### Screening of crystals of space group R3m for a chosen band gap

Which of 11 crystals of space group R3m comes to a band gap of 0.63 eV, within 0.10 eV? Calculations with PBE in VASP, made one candidate at a time, answer this. The crystal structures were relaxed beforehand with a different method, PBEsol.

For all candidates the mean atomic mass is known beforehand, as shown here.

| candidate | mean atomic mass (u) |
|---|---|
| VCoNiSi3 | 42.1 |
| In2SbP | 95.6 |
| ZnCoTe2 | 94.9 |
| ScBN2 | 20.9 |
| Hf3CO8 | 56.3 |
| InBSbAs | 80.6 |
| ScGaN2 | 35.7 |
| AlInAs2 | 72.9 |
| Hf2NiPtGe2 | 126.0 |
| ScAlN2 | 25.0 |
| BSbN2 | 40.1 |

For crystals of space group R3m, earlier results indicate that the band gap is mostly smaller where the mean atomic mass is higher. I chose the candidates accordingly.

1. A first calculation for InBSbAs gave 0.00 eV.
2. To bring the value up, I chose AlInAs2, whose mean atomic mass is lower at 72.9 u. Its result was 0.60 eV.

This crystal is the one that was sought, and the search ended after two runs.